Setting the volume per atom of VSn2S6 (P-3m1) by strain along [11-20] under uniaxial stress

Using VASP at the PBE+D3(BJ) level, we searched for the strain along [11-20] under uniaxial stress giving VSn2S6 (P-3m1) a volume per atom of 20.357 Å³, within 0.020 Å³. The settings open to us are limited to -3, -2, -1 and 0 %.

We started at -3 %, which gives 20.297 Å³. The value so far is too low. Since stretching a crystal usually gives it more volume, the next run uses -2 %, which gives 20.397 Å³. No setting meets the tolerance. The target of 20.357 Å³ lies between the results for the neighbouring settings -3 % and -2 %, but neither is close enough. The closer is -2 %, at 20.397 Å³. A straight line between the two results reaches the target at about -2.4 %.